Our target is a lattice parameter c of 8.933 Å for SiGeO4 (I-4), within 0.080 Å. We vary the share of O replaced by S and calculate each setting with PBE in CP2K 2026.2. Here the calculation accepts only a few settings, namely 0, 25, 50, 75 and 100 %.

We begin at 25 %, which gives 7.924 Å.

That is too low, and one run does not show which way to go, so we try 75 %. It gives 8.610 Å.

A straight line through the last two runs reaches the target at about 99 %. The nearest available setting is 100 %, which gives 8.976 Å.

With this value inside the tolerance, the search is complete after three runs.